At which biaxial strain in the (001) plane does the maximum zone-centre phonon frequency without LO shift of AlInP2 (P-4m2) reach 409 cm⁻¹, within 1 cm⁻¹? To answer this I ran calculations with PW91 in SIESTA. Runs are possible only at the following settings: -0.8, 0, +0.8 and +1.6 %.

I began at 0 %, which gave 407 cm⁻¹. Since the value was too low and the direction was not yet known, I made a second run at +0.8 %, obtaining 402 cm⁻¹. The last step went the wrong way, so the next run was on the other side, at -0.8 %. It gave 412 cm⁻¹. The search ends without a suitable setting. Between the neighbouring settings -0.8 % and 0 %, the results enclose 409 cm⁻¹, yet both fall outside the tolerance. The nearest is 0 %, at 407 cm⁻¹, and linear interpolation places the target at roughly -0.32 %.